At which pressure does the lattice parameter a of Li6SeC (P-6m2) reach 3.9682 Å, within 0.0100 Å? This is answered with PET-OMAD-S calculations in UPET. Possible runs are restricted to the settings 0, 3, 6 and 12 GPa.

A first calculation at 6 GPa gives 3.8979 Å.

Current value: too low. Because pressure usually shortens the lattice parameters, the search moves toward 0 GPa. Result: 4.0605 Å.

A straight line through the last two runs reaches the target at about 3.4 GPa. The nearest available setting is 3 GPa, which gives 3.9670 Å.

With this, the target 3.9682 Å is met within the tolerance. The search is complete.

The runs made so far are gathered in the following table, in order.

| pressure (GPa) | a (Å) |
|---|---|
| 6 | 3.8979 |
| 0 | 4.0605 |
| 3 | 3.9670 |